Target uniaxial stress of SiGe3 (P-6m2): scan over strain along [0001] under uniaxial stress

This search looked for the strain along [0001] under uniaxial stress at which SiGe3 (P-6m2) had a uniaxial stress of -1.50 GPa, within 0.30 GPa. All runs used PET-OMAD-S in UPET. Runs could be carried out only at -2, -1, +1 and +2 %.

Starting at +2 %, the calculation returned 2.68 GPa.

The value at that point was too high. Since more stretching needs more tensile stress, the next run used +1 %, which gave 1.38 GPa.

A linear estimate from the last two runs put the target at about -1.2 %, so we ran at -1 %, the closest setting available. It gave -1.35 GPa.

The value fell within the tolerance around the target of -1.50 GPa, which ended the search.